**Crystals that contain tin with a prescribed maximum zone-centre phonon frequency without LO shift**

Calculations with revPBE+D3(BJ) in CP2K 2026.2, done one candidate at a time, are used to find which of 11 crystals that contain tin has a maximum zone-centre phonon frequency without LO shift of 728.4 cm⁻¹ within 20.0 cm⁻¹. Below, the candidates appear with their mean atomic mass, which is known in advance.

```
candidate          mean atomic mass (u)
SnSe2 (CdI2 type)                  92.2
SiGeSn2O8 (P2/m)                   38.8
SnO (P4/nmm)                       67.4
Mg2GeSnO6 (R3)                     33.6
SnPbSbP (R3m)                     119.7
Si3Ge2SnC2 (P3m1)                  46.5
SnPbBiP (R3m)                     141.5
SnPbAsP (R3m)                     108.0
SrSn2As2 (R-3m)                    95.0
CuAuSn2 (P-3m1)                   124.5
ZnSnN2 (P3m1)                      53.0
```

For crystals that contain tin, earlier results show that the maximum zone-centre phonon frequency without LO shift is mostly lower where the mean atomic mass is higher. This rule guides which candidate comes next. Starting with SnPbAsP gives 365.0 cm⁻¹. With the result too low, Si3Ge2SnC2 is chosen for its lower mean atomic mass of 46.5 u. It returns 734.6 cm⁻¹. The search ends here, since this crystal meets the target of 728.4 cm⁻¹.